A target band gap among crystals that contain nitrogen

Among 8 crystals that contain nitrogen, we look for one whose band gap is 1.5 eV, to within 0.1 eV. Each candidate is calculated in turn with r2SCANh, using VASP. We begin from the volume per atom of the candidates, available from earlier calculations and listed below.

```
candidate,structure,volume per atom (Å³)
CaHfN2,R-3m,12.9
AlN,wurtzite,10.3
Al2PN,P3m1,14.9
MgWN2,P6_3/mmc,9.6
HfZnN2,R-3m,11.0
MgMoN2,P6_3/mmc,9.6
SrHfN2,R-3m,14.1
Ga3As2N,I-4m2,18.2
```

The choice is guided by what earlier results show for crystals that contain nitrogen: a larger volume per atom usually comes with a smaller band gap. First we calculate SrHfN2, which gives 1.2 eV. The result lies below the target. We therefore turn to a crystal with a smaller volume per atom, namely CaHfN2 (12.9 Å³), and obtain 1.5 eV. Since the result is within the tolerance, the search has found its crystal.